## Which share of Na replaced by K gives Na2S (antifluorite) the wanted volume per atom

Runs with PBEsol in GPAW were used to locate the share of Na replaced by K at which the volume per atom of Na2S (antifluorite) equals 22.62 Å³ to within 0.50 Å³. The set of possible settings is fixed: 0, 37.5, 62.5, 87.5 and 100 %.

At 87.5 %, the first calculation gives 31.49 Å³. That is too high, and one run does not show which way to go, so the second run is at 62.5 %. It gives 29.27 Å³. The last step helped but did not go far enough. At 37.5 %, further in the same direction, the result is 26.79 Å³. Still short of the target, though moving the right way. A run further on at 0 % gives 22.92 Å³. With this result inside the tolerance, the search is complete after four runs.